**A target shear modulus and where to find it among crystals that contain magnesium**

We want a crystal with a shear modulus of 44 GPa, give or take 2 GPa, from a set of 10 crystals that contain magnesium. Each candidate gets its own PBE calculation in the unnamed plane-wave code. From earlier calculations, we already know the formation energy of every candidate. The table lists them.

| candidate | structure | formation energy (eV/atom) |
|---|---|---|
| Li2MgSiS4 | Pmn2_1 | -1.1871 |
| MgZnCd2O4 | Amm2 | -1.4804 |
| Sr2MgReO6 | Fm-3m | -2.4648 |
| Ca3Mg2 | P4/mbm | -0.0342 |
| Mg3HgSeS3 | P3m1 | -1.0573 |
| MgCo2O3 | P3m1 | -1.2739 |
| Ca2Mg4AsN3 | Cm | -0.6829 |
| MgGeAs2 | Pna2_1 | -0.2670 |
| MgZn2O3 | P3m1 | -1.8227 |
| MgBe3O4 | P3m1 | -2.5525 |

We can use a trend seen before in crystals that contain magnesium: a higher formation energy mostly comes with a lower shear modulus. It points to the next candidate. The first candidate is Mg3HgSeS3. Its shear modulus comes out at 17 GPa. That is below the target. A crystal with a lower formation energy should help, so MgZn2O3 (-1.8227 eV/atom) is next, giving 43 GPa. That matches 44 GPa within the tolerance, so this is our crystal.